# Searching crystals that contain ruthenium for a target maximum zone-centre phonon frequency without LO shift

We look for a crystal with a maximum zone-centre phonon frequency without LO shift of 316 cm⁻¹, give or take 7 cm⁻¹, among 10 crystals that contain ruthenium. Each candidate is calculated in turn with PET-OMat-S in UPET 0.3.1.

Below are the candidates together with their known mean atomic mass.

\begin{tabular}{lrr}
\hline
candidate & structure & mean atomic mass (u) \\
\hline
Al8Ag2PtRu & C2 & 60.6 \\
Al2NiAgRu & I4mm & 64.3 \\
NiRu3Si8 & R-3m & 48.9 \\
CoNiRu & I4mm & 72.9 \\
TiTaCoRu & Pmmm & 97.2 \\
Co3NiRu & R3m & 67.3 \\
Co3Cu5Ru2 & P-6m2 & 69.7 \\
VNi2RuSi8 & P4/mmm & 41.2 \\
Nb7Ru & I4/mmm & 93.9 \\
Ni7RuSi4 & C2/m & 52.0 \\
\hline
\end{tabular}

In crystals that contain ruthenium, as earlier results show, the maximum zone-centre phonon frequency without LO shift mostly decreases as the mean atomic mass becomes higher. This served as our guide in the search.

Our first candidate, VNi2RuSi8, gives a maximum zone-centre phonon frequency without LO shift of 424 cm⁻¹. The result is above the target. We therefore pick Co3Cu5Ru2, whose mean atomic mass is higher at 69.7 u, and obtain 275 cm⁻¹. The next candidate is chosen with a straight line through the last two results, which meets the target at a mean atomic mass of about 61.9 u. This is closest to Al8Ag2PtRu (60.6 u), which gives 318 cm⁻¹. This crystal is the one the search was after. Finding it took three runs in total.